We search for the strain along [111] under uniaxial stress that brings the uniaxial stress of AlCo4SiO8 (F-43m) to -2.465 GPa within 0.500 GPa, using PET-OMat-S in UPET. The available runs cover -2.4, -1.2, +1.2 and +2.4 % and no settings in between.

Starting at -2.4 %, the result is -4.973 GPa. The current result is too low, and more stretching needs more tensile stress. The search therefore tries +1.2 % next and obtains 2.494 GPa. A straight line through the last two runs reaches the target at about -1.2 %. The nearest available setting is -1.2 %, which gives -2.695 GPa. That result meets the tolerance, and the search ends after three runs.